For Rb2NiTe2 (Immm), we look for the strain along [010] under uniaxial stress at which the minimum direct gap comes to 2.76 eV within 0.01 eV. All runs use PBE0 and are done in the unnamed plane-wave code. The geometries used here come from an earlier relaxation with PBE. Runs can be done at -2, -1, 0, +1 and +2 %, but not at any setting in between or beyond.

At +1 %, the first result is 2.90 eV.

That is too high, and one run does not show which way to go, so a second run is made at +2 %. It gives 2.96 eV.

From a straight line through the two latest results, the target should be reached at about −1.3 %. Running at −1 %, the nearest option, gives 2.76 eV.

This lies within the tolerance, and we stop here after three runs.

The following table gathers the runs above, listed in the sequence in which they were performed.

\begin{tabular}{lr}
\hline
strain (\%) & minimum direct gap (eV) \\
\hline
1 & 2.90 \\
2 & 2.96 \\
-1 & 2.76 \\
\hline
\end{tabular}